Matching a bulk modulus within crystals of 5 elements

This search goes through 12 crystals of 5 elements until one reaches a bulk modulus of 62.49 GPa within 0.50 GPa. Calculations use PET-OMAD-S in UPET, one candidate at a time.

The table lists the mean nearest-neighbour distance of each candidate, taken from earlier calculations.

| candidate | mean nearest-neighbour distance (Å) |
|---|---|
| AlIn7Sb3As2P3 (Pm) | 2.562 |
| Al2GaInSb3As (Pm) | 2.587 |
| ScAlCuAgS4 (I-4) | 2.317 |
| AlIn4SbAs3P (P1) | 2.530 |
| Al5In3Sb3As2P3 (Pm) | 2.480 |
| Zn3HgTeSe2S (Pm) | 2.454 |
| AlGaIn3As3P2 (Cm) | 2.468 |
| CdCu2SnTeSe3 (Amm2) | 2.471 |
| AlGa2InSb2As2 (Pm) | 2.524 |
| Zn2CdHg5Se4S4 (Amm2) | 2.471 |
| Cd2Ag4GeSnS8 (Pm) | 2.391 |
| Al2In2BiSbAs2 (Pmm2) | 2.594 |

Among crystals of 5 elements, a larger mean nearest-neighbour distance has mostly gone with a lower bulk modulus in earlier results. The search uses this to pick candidates. We start with AlIn7Sb3As2P3. Its bulk modulus comes out as 52.96 GPa. The result is below the target. We move to a smaller mean nearest-neighbour distance and try AlGaIn3As3P2 (2.468 Å), which gives 62.18 GPa. It is the crystal that was looked for, found after two runs.